I looked for the pressure at which the volume per atom of Hg3Te2Se (I-4m2) reaches 30.815 Å³, within 0.200 Å³, by calculating it with PET-OMat-S in UPET. Only 0, 2, 4 and 6 GPa can be used as settings.

At 2 GPa, the first calculation yields 33.158 Å³. I found the value to be too high. As pressure lowers the volume per atom, the next setting to try was 6 GPa, and it gave 30.831 Å³. The value is within the tolerance, so the search was complete after two runs.